In this example, the pressure is sought at which the band gap of SiO2 (P4_12_12) reaches 5.552 eV, within 0.010 eV. The question is answered by calculations with PBEsol in VASP. The choice of settings is limited, since a run can be set up only at 0, 4, 8 and 12 GPa.

The first run is made at 12 GPa, and a value of 5.809 eV is obtained. A value that is too high was found at the first setting, which lies at the edge of the available range. All remaining candidates are on one side of it. 4 GPa is therefore chosen, and the result is 5.736 eV. Since the last step was in the right direction but too short, the next run is made at 0 GPa, further along. It gives 5.551 eV. At 0 GPa, 5.551 eV is obtained, which is close enough to 5.552 eV. In total, three runs were needed. If the runs are interpolated, exactly 5.552 eV would be reached at about 0.02 GPa.